Adjusting the share of C replaced by N to obtain a chosen lattice parameter a for TiC (zinc blende)

The aim is to find the share of C replaced by N at which the lattice parameter a of TiC (zinc blende) reaches 4.6819 Å, within 0.0020 Å. Calculations with PBEsol in VASP are used to answer this. Only the settings 0, 6.25, 12.5 and 25 % were available for the runs.

At 6.25 %, the first calculation gives a value of 4.6754 Å.

This is too low, and a single run does not show which direction to go, so a second run is made at 0 %. It gives 4.6866 Å. Both neighbouring settings, 0 % and 6.25 %, miss the tolerance, although the target of 4.6819 Å lies between their results. The search therefore reports 0 % as the closest, with 4.6866 Å. Interpolating linearly between the two results gives an estimate of about 2.6 %.